We search 10 crystals of space group P-6m2 for one with a density of 2.979 g/cm³ (to within 0.100 g/cm³), calculating candidates one by one with PBE in VASP.

The candidates and their known mean atomic mass are as follows.

```
candidate,mean atomic mass (u)
GaSbTeSe2,95.4
Ge2Sb2Se,93.6
AlIn3Sb2,102.5
AlIn2Sb3,103.7
Be2CdSe,52.4
Cd2Se3,92.3
Si5P,28.6
Zn2SnO,66.4
W3Mo2,148.7
Ti2Ga3,61.0
```

We are guided by a trend from earlier results for crystals of space group P-6m2: a higher mean atomic mass mostly comes with a higher density. Our first calculation, for Cd2Se3, yields 5.118 g/cm³. The result is above the target. Next is Zn2SnO, with a lower mean atomic mass of 66.4 u, giving 5.186 g/cm³. The result for Zn2SnO moved away from the target, against the rule of thumb, so the mean atomic mass is not all that counts. We continue the search. To bring the value down, the search moves to a lower mean atomic mass and takes Be2CdSe (52.4 u), which gives 4.600 g/cm³. The value is above the target. The next candidate should have a lower mean atomic mass. Si5P has 28.6 u, and it gives 2.974 g/cm³. This is the crystal we were after, which completes the search.